# On locating a prescribed formation energy among crystals that contain calcium

One of 11 crystals that contain calcium with a formation energy of -3.675 eV/atom, within a tolerance of 0.080 eV/atom, is sought. The candidates are calculated in turn with vdW-DF-C09, using SIESTA 5.4.2. The table below lists the mean nearest-neighbour distance of the candidates, as obtained in earlier calculations.

| candidate | structure | mean nearest-neighbour distance (Å) |
|---|---|---|
| SrCaTiSnO6 | Pmmm | 2.121 |
| Sr3CaZn2W2O12 | P1 | 2.049 |
| Ca3PbSe4 | Pm-3m | 2.980 |
| Ca4ZnCdN4 | Cmmm | 2.131 |
| CaTiN2 | I-42d | 2.041 |
| SrCaGe | Pnma | 3.098 |
| CaPbF6 | Fm-3m | 2.111 |
| Ca3SiO | Pm-3m | 2.524 |
| CaGe4S5 | I4/mmm | 2.692 |
| Ca2TiSnO6 | Fm-3m | 2.108 |
| CaSiF6 | Fm-3m | 1.779 |

In earlier results for crystals that contain calcium, the formation energy mostly rises with the mean nearest-neighbour distance, a larger mean nearest-neighbour distance going with a higher formation energy. This trend guides the selection. The first candidate is Sr3CaZn2W2O12, for which a formation energy of -2.899 eV/atom is obtained. To lower the result, a crystal with a smaller mean nearest-neighbour distance is required, and CaSiF6, with 1.779 Å, is selected. It gives -3.690 eV/atom. This crystal meets the target of -3.675 eV/atom within the tolerance and is thus the one that was sought. The search required two runs.